The search looks among 11 crystals that contain titanium for one with a mean nearest-neighbour distance of 2.2128 Å, within 0.0200 Å. Each candidate is calculated in turn with PET-MAD-S 1.6 in UPET. Each candidate's mean atomic mass is known beforehand, as listed below.

| candidate | mean atomic mass (u) |
|---|---|
| HfTi7Si8 (Pm) | 46.14 |
| TiGeO3 (P4mm) | 33.70 |
| Ti3SiB2 (P6_3/mmc) | 32.22 |
| TiSi2C3 (P6_3mc) | 23.34 |
| TiVC2 (P-4m2) | 30.71 |
| Zr2TiN3 (P2/m) | 45.39 |
| Ti3CN2 (I4/mmm) | 30.60 |
| Zr3HfTiN5 (Cm) | 57.01 |
| Hf2Ti3SiCN3 (Imm2) | 58.27 |
| HfTi2MoN4 (I-4m2) | 53.28 |
| ZrHfTi2Si4 (Pmmm) | 59.72 |

Earlier results for crystals that contain titanium suggest a rule. A higher mean atomic mass mostly comes with a larger mean nearest-neighbour distance. Candidates were chosen with this in mind.

The search begins with HfTi7Si8, which gives 2.4841 Å.

The result is too high. The next crystal, Ti3CN2, has a lower mean atomic mass of 30.60 u. It yields 2.1147 Å.

A straight line through the last two results puts the target at a mean atomic mass of about 34.73 u. Of the remaining candidates, TiGeO3 comes nearest, with 33.70 u. It gives 1.9014 Å.

The value for TiGeO3 moved away from the target, against expectation. The mean atomic mass is therefore not the whole story. The search goes on. Since the value is too low, we move to Zr2TiN3, which has a higher mean atomic mass (45.39 u). The result is 2.2143 Å.

This crystal is therefore the one sought.